Target: a band gap of 3.296 eV for SiGe5N8 (Cc), within 0.020 eV. Variable: biaxial strain in the (001) plane. Method: r2SCAN in the unnamed plane-wave code. Runs are possible only at the following settings: -2.4, -1.6, -0.8 and 0 %.

The first run, at -2.4 %, gives 3.733 eV. The first run used the outermost setting and gave a value that is too high. Only settings on one side remain, so the next run uses -0.8 %. It gives 3.461 eV.

Fitting a straight line to the last two results puts the target near +0.17 %. The run is made at 0 %, the nearest available setting, and gives 3.295 eV. This is within the tolerance of the target, and the search stops after three runs.